## A hunt through crystals of three elements for a given Debye temperature

We have 13 crystals of three elements and want one with a Debye temperature of 315.9 K, give or take 20.0 K. Each candidate gets its own optB88-vdW calculation in CP2K. Below, each candidate appears with its known mean atomic mass.

```
candidate         structure  mean atomic mass (u)
Al4As3P               P-43m                    45
Cs2PtI6               Fm-3m                   136
ZrSiTe               P4/nmm                    82
CaSnO3     cubic perovskite                    41
HfTiC2               P4/mmm                    63
LiTaTe2            P6_3/mmc                   111
Cd4Te3S               Pm-3m                   108
Al2PN                  P3m1                    25
LuPd2Sn             Heusler                   127
Cs3RbH4               Pm-3m                    61
PbZrO3     cubic perovskite                    69
La2AlSi                Amm2                    83
KNbCl6                F-43m                    43
```

Earlier data on crystals of three elements suggest that the mean atomic mass and the Debye temperature move apart: a higher mean atomic mass mostly comes with a lower Debye temperature. The choice of candidates follows this. The search starts with ZrSiTe. Its Debye temperature is 295.4 K. The result falls short. The next candidate, HfTiC2, has a lower mean atomic mass of 63 u and yields 649.0 K. To bring the value down, we try PbZrO3, with a mean atomic mass of 69 u, which is higher. It returns 439.4 K. For a crystal that meets the target of 315.9 K, the results and the search rule call for a mean atomic mass from 69 u to 82 u. That is where the search stops, because no untried candidate falls in the range. The closest value so far, 295.4 K, belongs to ZrSiTe.